The aim is to find the share of Sc replaced by Y at which the volume per atom of Sc2InN3 (Pmmm) reaches 11.7 Å³, within 0.1 Å³. Calculations with PBEsol in VASP are used to answer this. Calculations are available only at 0, 25, 50, 75 and 100 %, so the question can be answered only for these settings.

For the first run, at 25 %, the value obtained is 12.2 Å³. Too high a value after one run leaves the direction open, so 75 % is tried next and gives 13.3 Å³. According to a linear estimate from the last two runs, the target lies at about 2 %. A run at the nearest available setting, 0 %, gives 11.7 Å³. At 0 %, the result of 11.7 Å³ lies within the tolerance, so the search is complete after three runs.